At what share of In replaced by Cd does SrAl2InSb (P3m1) reach a lattice parameter c of 8.26 Å, within 0.02 Å? I addressed this with a series of PBEsol calculations in VASP 6.6.1. Calculations can be carried out only at the following settings: 0, 33.3, 66.7 and 100 %.

I began at 33.3 % and obtained 7.95 Å. The result is too low, but one point cannot show the direction of change, so I added a run at 66.7 %. This gave 8.09 Å.

The last step moved in the right direction but not far enough, so I went on to 100 %, which gave 8.26 Å. The value at 100 %, 8.26 Å, satisfies the target. This required three runs altogether.

The table below lists all the runs described above in the order in which I carried them out.

```
share replaced (%),c (Å)
33.3,7.95
66.7,8.09
100,8.26
```